## Tuning the band gap of MnSbSe2I (C2/m) by changing the biaxial strain in the (001) plane

In this example, the question is at which biaxial strain in the (001) plane the band gap of MnSbSe2I (C2/m) reaches 0.34 eV, within 0.01 eV. To answer it, we run calculations with PBE in Quantum ESPRESSO. Before you choose, check which settings are available. The calculations exist only for 0, +1.5, +3 and +4.5 %.

The first calculation, at +3 %, gives 0.40 eV. Since the result is too high and a single run cannot show the direction, we try +4.5 % next, which gives 0.34 eV. This result is close enough to the target of 0.34 eV, and the search stops here after two runs.